## A crystal with a chosen formation energy among crystals of 5 elements

Which of 11 crystals of 5 elements has a formation energy of -0.9271 eV/atom, within 0.1000 eV/atom? We calculate the formation energy for one candidate at a time, using PBEsol in Quantum ESPRESSO 7.5.

The following table lists the mean atomic mass of the candidates, which is already known.

```json
[
  {"candidate": "Ca6As2I2Br3Cl", "structure": "P-4m2", "mean atomic mass (u)": 65.7},
  {"candidate": "YScAlInN4", "structure": "Cm", "mean atomic mass (u)": 41.5},
  {"candidate": "Ba3NbGa3Si2O14", "structure": "P321", "mean atomic mass (u)": 43.2},
  {"candidate": "Ti2Al2Cu2PtRh", "structure": "P-4m2", "mean atomic mass (u)": 71.8},
  {"candidate": "ScTiAlBiO6", "structure": "R3", "mean atomic mass (u)": 42.5},
  {"candidate": "ZrCdAu6SeS5", "structure": "P1", "mean atomic mass (u)": 116.1},
  {"candidate": "Na2AlH4ClO4", "structure": "P4/nmm", "mean atomic mass (u)": 14.7},
  {"candidate": "BaMgZrHfO6", "structure": "Pmmm", "mean atomic mass (u)": 52.7},
  {"candidate": "BaMgZrTiO6", "structure": "F-43m", "mean atomic mass (u)": 39.7},
  {"candidate": "BaSr2Zr2Nb2O12", "structure": "R3m", "mean atomic mass (u)": 45.9},
  {"candidate": "Ni3Pd2PtSiGe2", "structure": "Pm", "mean atomic mass (u)": 84.1}
]
```

I used a trend from earlier results for crystals of 5 elements. In these, a higher mean atomic mass mostly comes with a higher formation energy.

Our first candidate is Ba3NbGa3Si2O14, with a calculated formation energy of -2.6932 eV/atom.

The value is too low, so the next crystal needs a higher mean atomic mass. We try Ti2Al2Cu2PtRh (71.8 u) and get -0.6774 eV/atom.

Fitting a straight line to the last two results, we expect the target at a mean atomic mass of about 68.3 u. The best match left is Ca6As2I2Br3Cl, with 65.7 u. This gives -1.8129 eV/atom.

After three runs, the search did not find the wanted crystal. Its mean atomic mass should lie between 65.7 u and 71.8 u, given the search rule and the results so far. We have no untried candidate with a mean atomic mass in that range. Of the crystals we tried, Ti2Al2Cu2PtRh came closest, with -0.6774 eV/atom.